## Strain normal to the plane of LiI (rock salt) as a function of biaxial strain in the (001) plane

The aim was to find the biaxial strain in the (001) plane at which the strain normal to the plane of LiI (rock salt) reached 0.9 %, within 0.1 %. This was answered with PBEsol calculations in VASP 6.6.1. The set of settings was fixed in advance at -1.5, -0.75, +0.75 and +1.5 %, so runs could be made at these values only.

The search began at +1.5 %, which gave −0.9 %. With the value so far too low, the search moved to the side indicated by the physics, because a crystal that is stretched in a plane usually gets thinner across it. The run at +0.75 % gave −0.4 %. From the last two runs, a linear estimate pointed to about −1.20 %. At −1.5 %, the nearest setting available, the result was 0.9 %. The value lay within the tolerance, which ended the search.

The table below records every run in the order in which it was carried out.

```json
[
  {"strain (%)": 1.5, "normal strain (%)": -0.9},
  {"strain (%)": 0.75, "normal strain (%)": -0.4},
  {"strain (%)": -1.5, "normal strain (%)": 0.9}
]
```